We seek, among 13 crystals that contain germanium, a crystal whose mean nearest-neighbour distance is 2.5217 Å, to within 0.0300 Å. Candidates are calculated one after another with LDA in VASP.

The candidates and their known mean atomic masses appear in the table.

```
candidate,structure,mean atomic mass (u)
GeO2,P4_2/mnm,35
Si3Ge2Sn2C3,R3m,50
Si9Ge,R3m,33
Si5GeSn2,Pm,56
SiGe3,Cmcm,61
Si3Ge2SnC2,P3m1,47
CaCdGe,P-62m,75
Si2Ge,Imma,43
AlGePbH,P3m1,77
Ge2N2O,Cmc2_1,38
GeC,wurtzite,42
MnCo2Ge,Heusler,61
HfTiGe2,Amm2,93
```

Earlier results for crystals that contain germanium show that those with a higher mean atomic mass mostly have a larger mean nearest-neighbour distance. This trend guides the choice of the next candidate.

We begin with GeC, which gives 1.9741 Å. The value lies below the target. A higher mean atomic mass is called for, and AlGePbH, at 77 u, gives 2.1027 Å. Too low a result points to a crystal with a higher mean atomic mass. The choice is HfTiGe2, with 93 u. It yields 2.6142 Å. After three runs, the search has not found the wanted crystal. The results and the guiding rule place its mean atomic mass between 77 u and 93 u, with 2.5217 Å as the aim. No untried candidate falls in this interval. The nearest value came from HfTiGe2, with 2.6142 Å.